Tuning the volume per atom of Hf3TiNb2N6 (P-3m1) by changing the biaxial strain in the (0001) plane

Using r2SCAN in VASP, we will search for the biaxial strain in the (0001) plane at which the volume per atom of Hf3TiNb2N6 (P-3m1) comes to 11.058 Å³, allowing a deviation of 0.010 Å³. You cannot pick any value you like here. Runs are possible at -0.75, 0, +0.75 and +1.5 %, and at no other settings.

As a first run, we take 0 %. This gives 10.964 Å³.

So far the value is too low. Since stretching a crystal usually gives it more volume, the next setting should lie on the side this points to, so we try +0.75 %. It gives 11.056 Å³. That is within the tolerance of the target, so the search is finished.